Locating the pressure at which Na2MgC2O6 (R-3) attains a given minimum optical phonon frequency

The aim of this series is to determine at which pressure the minimum optical phonon frequency of Na2MgC2O6 (R-3) reaches 126.36 cm⁻¹, within 2.00 cm⁻¹. Calculations with PBE in VASP 6.6.1 are used to answer this. Runs are possible at 0, 2.5, 5 and 7.5 GPa and at no other settings.

The initial run was made at 0 GPa and produced 90.64 cm⁻¹. The starting setting was the most extreme one available. Its value fell short of the target. Settings on the far side do not exist, so the search moved the other way. With 2.5 GPa, the value is 104.14 cm⁻¹. On a straight-line estimate through the last two results, the target lies at about 6.6 GPa. The next run was therefore made at 7.5 GPa, the nearest possible setting, and gave 125.05 cm⁻¹. This lies within the tolerance of the target, and the search is concluded after three runs.